We search for the thickness of a film with (001) faces that brings the band gap of HfO2 (P2_1/c) to 4.725 eV ± 0.009 eV. All runs use r2SCAN in VASP 6.6.1. Runs are possible only at 5.2, 7.9, 10.5 and 13.1 Å.

We start at 13.1 Å. The result is 4.253 eV.
The first run used a setting at one end of the range. Its result was too low. Only settings on one side remain, so the next run uses 10.5 Å. It gives 4.705 eV.
The last step went the right way but not far enough. The next run is at 5.2 Å. It gives 4.787 eV.
Next is 7.9 Å, which lies between 5.2 Å and 10.5 Å, where the target is bracketed. It gives 4.728 eV.
This value is within the tolerance of the target. The search took four runs in total.